# Selection of a crystal by Debye temperature from crystals of two elements

Among 9 crystals of two elements, the search looks for a Debye temperature of 609.7 K, allowing 20.0 K. Each candidate is calculated separately with vdW-DF-C09 in SIESTA 5.4.2. For each candidate, the mean atomic mass is known in advance. The table lists it.

```
candidate    structure  mean atomic mass (u)
AgAu            P4/mmm                 152.4
HfCd2      cubic Laves                 134.4
SrH2              Pnma                  29.9
InP           wurtzite                  72.9
Ni3Si       Cu3Au type                  51.0
Al2Ru           I4/mmm                  51.7
ZnO          rock salt                  40.7
RuO2              Pa-3                  44.4
LaCu         CsCl type                 101.2
```

Among crystals of two elements, a higher mean atomic mass has mostly gone with a lower Debye temperature in earlier results. The search uses this as a guide.

1. For AgAu, the first candidate, the Debye temperature is 201.1 K.
2. This is too low, so the next candidate has a lower mean atomic mass: Al2Ru, with 51.7 u. It gives 617.2 K.

This matches 609.7 K within the tolerance. The search ends here.